The objective was a transverse speed of sound of 1.79 km/s, within 0.06 km/s, from one of 9 crystals of space group P2_1/m. Candidates were calculated one after another in UPET with PET-MAD-S 1.6. The candidates and their known mean atomic mass were as follows.

```
candidate     mean atomic mass (u)
ZrTi3Si4                      43.4
Hf2SiSn                      125.9
Ba2Cd2BiAsF2                 102.7
Al2AsP                        40.0
Si5Sn                         43.2
TiIrSi2                       74.1
Ti2AlCu                       46.6
SrSeO3                        42.9
Al2CuAu                       78.6
```

Among crystals of space group P2_1/m, earlier data showed mean atomic mass and transverse speed of sound mostly moving in opposite directions: a higher mean atomic mass usually meant a lower transverse speed of sound. Candidates were picked accordingly.

SrSeO3 was calculated first. Its transverse speed of sound came out at 2.50 km/s. With the result too high, the search moved to a higher mean atomic mass: Al2CuAu (78.6 u), which gave 2.20 km/s. To bring the value down, a higher mean atomic mass was needed. Ba2Cd2BiAsF2, at 102.7 u, was calculated and returned 1.77 km/s. This crystal satisfied the criterion, and the search was closed.